Among 15 films that contain tin, I want the one whose surface energy comes to 0.93 J/m² within 0.04 J/m². The surface energy is calculated with PBEsol in VASP 6.6.1, candidate by candidate.

From earlier calculations I already have the mean nearest-neighbour distance of each candidate:

| candidate | crystal structure | film | mean nearest-neighbour distance (Å) |
|---|---|---|---|
| BaSrTiSnO6(100) | I-4 | 5.7 Å | 2.018 |
| CaSn(010) | Cmcm | 5.7 Å | 3.101 |
| Sn2SeS(11-20) | R-3m | 4.1 Å | 2.652 |
| CuAuSn8(010) | C222 | 5.8 Å | 2.721 |
| Li2AgSn2(001) | I4_1/amd | 14.9 Å | 2.720 |
| SnP(110) | I4mm | 10.8 Å | 2.620 |
| Sn4PbTe4Se(100) | I4/mmm | 8.8 Å | 2.940 |
| Si2GeSnC2(100) | I-4m2 | 6.9 Å | 2.008 |
| AuPd2Sn2(11-20) | P3m1 | 6.7 Å | 2.683 |
| Li2SnPb(110) | Heusler | 7.4 Å | 2.975 |
| MnAl2FeSn2(001) | P-4m2 | 12.0 Å | 2.547 |
| SnSiO4(010) | P2_1/c | 6.8 Å | 1.786 |
| AuSn4(110) | Ccce | 5.7 Å | 2.765 |
| HfSnS4(110) | Imma | 5.1 Å | 2.399 |
| Cs2SnI6(111) | Fm-3m | 6.7 Å | 3.095 |

My choice follows earlier results for films that contain tin, in which a larger mean nearest-neighbour distance mostly came with a lower surface energy.

Run 1 is SnSiO4(010), giving 1.15 J/m². Above target, so I go to BaSrTiSnO6(100), with a larger mean nearest-neighbour distance of 2.018 Å, and get 0.93 J/m². That is the one. I stop here.